The task is to find the strain along [0001] under uniaxial stress at which InAlN2 (P3m1) has a density of 5.382 g/cm³, within 0.006 g/cm³. I use PBEsol calculations in VASP for it. Keep in mind that the setup allows -1.5, 0, +1.5 and +3 % and nothing else.

Starting at 0 %, I get a value of 5.459 g/cm³. The value so far is too high. Since stretching a crystal usually lowers its density, I move to +3 %, which gives 5.381 g/cm³. That is within the tolerance, and the search stops here. By interpolation between the runs, the value would be exactly 5.382 g/cm³ at about +2.96 %.